To find which of 11 crystals of space group Cm that contain sulfur reaches a shear modulus of 16 GPa (within 1 GPa), I ran Stillinger-Weber in LAMMPS 22 Jul 2025 on one candidate after another. Earlier calculations give the mean nearest-neighbour distance of each candidate, listed in the table below.

\begin{tabular}{lr}
\hline
candidate & mean nearest-neighbour distance (Å) \\
\hline
Zn3Cd2Se2S3 & 2.4119 \\
Zn5CdTeSeS4 & 2.4080 \\
Hg7Te5S2 & 2.6643 \\
Hg5Se2S3 & 2.5553 \\
Zn3HgTe2SeS & 2.4892 \\
Zn5Cd5Se8S2 & 2.4744 \\
Zn4Cd4Te7S & 2.6199 \\
ZnCd2Hg3Te3S3 & 2.5364 \\
Cd6TeSe2S3 & 2.5678 \\
Zn3Cd5S8 & 2.4140 \\
Cd4HgS5 & 2.5274 \\
\hline
\end{tabular}

I chose the next candidate using a trend from earlier results: for crystals of space group Cm that contain sulfur, a larger mean nearest-neighbour distance mostly means a lower shear modulus.

The first run, on Cd4HgS5, gives 38 GPa. This is too high, so a crystal with a larger mean nearest-neighbour distance is next: Hg7Te5S2, with 2.6643 Å. It gives 16 GPa. This crystal is the one I was searching for.